The task is to pick out, from 10 crystals that contain silver, a crystal whose maximum zone-centre phonon frequency without LO shift is 103.17 cm⁻¹ within 10.00 cm⁻¹. Candidates are run one after another with MACE-MPA-0 in MACE 0.3.16. Mean nearest-neighbour distance for each candidate, from earlier calculations:

| candidate | mean nearest-neighbour distance (Å) |
|---|---|
| MgCd2Ag4Sn (R-3m) | 2.89 |
| NbAg2AuO4 (P-6m2) | 2.10 |
| AgW4 (I4/mmm) | 2.71 |
| ZnAg2SiSe2S2 (C2) | 2.33 |
| CoAgW2 (Pmmm) | 2.61 |
| LaZnAgAs2 (P3m1) | 2.70 |
| Ga2Cu3Ag3 (P-6m2) | 2.72 |
| LiAg (CsCl type) | 2.75 |
| MgAg2Pb (P6_3/mmc) | 2.83 |
| In3Ag (P4/mmm) | 3.11 |

Guide for the search: among crystals that contain silver, the mean nearest-neighbour distance and the maximum zone-centre phonon frequency without LO shift have mostly moved in opposite directions in earlier results, a larger mean nearest-neighbour distance going with a lower maximum zone-centre phonon frequency without LO shift. Started with MgCd2Ag4Sn. Its maximum zone-centre phonon frequency without LO shift comes out at 186.46 cm⁻¹. Going to a larger mean nearest-neighbour distance because the value is too high: In3Ag, mean nearest-neighbour distance 3.11 Å, result 106.57 cm⁻¹. This crystal meets the target of 103.17 cm⁻¹. Search ended after two runs.